Picking a candidate from zirconium vacancies with a given defect formation energy

Out of 12 zirconium vacancies, the goal is one with a defect formation energy of 2.3 eV, within 0.5 eV. Candidates are calculated one after another with PBEsol in the unnamed code. The outward shift of the neighbours of every candidate is available from previous calculations, listed below.

\begin{tabular}{lrrr}
\hline
candidate & crystal structure & defect & mean outward shift of neighbours (Å) \\
\hline
ZrTaC2 & C2/m & Zr vacancy, cell of 31 atoms & 0.05 \\
Zr5TaGe4 & P4/m & Zr vacancy (6-fold site), cell of 29 atoms & -0.08 \\
Zr2Sb & I4/mmm & Zr vacancy (5-fold site), cell of 29 atoms & -0.09 \\
Zr2Ta5C7 & C2/m & Zr vacancy, cell of 27 atoms & 0.02 \\
ZrHfO4 & P-4m2 & Zr vacancy, cell of 23 atoms & 0.06 \\
Sr2ZrTiO6 & I4/m & Zr vacancy, cell of 39 atoms & 0.03 \\
ZrTa2C3 & P-3m1 & Zr vacancy, cell of 23 atoms & 0.05 \\
ZrHfN & Pmn2\_1 & Zr vacancy, cell of 23 atoms & 0.04 \\
ZrHf2MoPb2 & Immm & Zr vacancy, cell of 35 atoms & -0.08 \\
MgZr2PbS6 & Pmm2 & Zr vacancy, cell of 29 atoms & -0.02 \\
Zr2PtIr3Si4 & P-4m2 & Zr vacancy, cell of 29 atoms & 0.00 \\
Zr5HfN6 & C2/m & Zr vacancy (site 2 of 3), cell of 23 atoms & 0.09 \\
\hline
\end{tabular}

Looking at earlier results for zirconium vacancies, the ones with a larger outward shift of the neighbours mostly show a higher defect formation energy, so the outward shift of the neighbours serves as a guide in the choice. The first candidate is the Zr vacancy in Sr2ZrTiO6, and its defect formation energy comes out at 15.9 eV. We are above the target, so I chose the Zr vacancy in Zr2Sb, which has a smaller outward shift of the neighbours (−0.09 Å). The calculation gives 2.1 eV. So this crystal is the one, found after two runs.